We searched 11 crystals that contain aluminium for a crystal whose band gap equals 1.29 eV to within 0.10 eV, calculating one candidate at a time with rVV10 in Quantum ESPRESSO. All crystal structures had been relaxed with PBE before these calculations. The table below lists the mean atomic mass, known in advance for each candidate.

```
candidate	structure	mean atomic mass (u)
Al4InAs2P3	R3m	46.6
AlIn3N4	Pm-3m	53.4
Al4InSb4As	R3m	78.5
Al5GaN6	Cm	24.1
Ti3AlN	Pm-3m	36.9
AlGaSbP	Pmm2	62.4
Sc2AlN3	Immm	26.5
BaSrAl8	C2/m	44.1
Ti3AlC	Pm-3m	36.5
AlAg	R-3m	67.4
YAl2GaO6	R32	30.9
```

For crystals that contain aluminium, previous results indicated that a higher mean atomic mass was mostly accompanied by a smaller band gap. This trend was used to choose the next candidate.

A first calculation for AlAg yielded a band gap of 0.00 eV. Since the value fell short of the target, the next candidate had a lower mean atomic mass. This was Al4InAs2P3 (46.6 u), which gave 1.34 eV. At 1.34 eV, the value for Al4InAs2P3 satisfied the target.